**Which of the crystals of space group P6/mmm has the wanted Sommerfeld coefficient**

Which of 11 crystals of space group P6/mmm has a Sommerfeld coefficient of 20.6 mJ/(K²·mol of atoms), within 0.2 mJ/(K²·mol of atoms)? We calculate the Sommerfeld coefficient for one candidate at a time with PBEsol+DMFT in w2dynamics 1.1.5 on the bands of Quantum ESPRESSO 7.5. The geometries come from an earlier relaxation with r2SCAN. DMFT describes the paramagnet at 600 K.

From earlier calculations, the candidates have these maximum instantaneous d-shell moments:

| candidate | max. instantaneous moment of a d shell (μB) |
|---|---|
| VB2 | 1.762 |
| Ni3CuSn2 | 0.962 |
| NbMoB4 | 1.742 |
| CrB2 | 2.156 |
| FeSb | 2.206 |
| Ni3Sn2Sb | 0.953 |
| InNi3Sn2 | 0.959 |
| Nb4Al3 | 1.750 |
| TiB2 | 1.551 |
| Nb4Cu3 | 1.775 |
| Ni3AuSn2 | 0.972 |

Earlier results for crystals of space group P6/mmm link the two properties: a larger maximum instantaneous d-shell moment usually means a larger Sommerfeld coefficient. We use this to choose. Starting with InNi3Sn2, we obtain 0.9 mJ/(K²·mol of atoms). This lies below the target. We move to a larger maximum instantaneous d-shell moment and pick FeSb (2.206 μB). It gives 20.6 mJ/(K²·mol of atoms). That matches the target of 20.6 mJ/(K²·mol of atoms). The search ends here.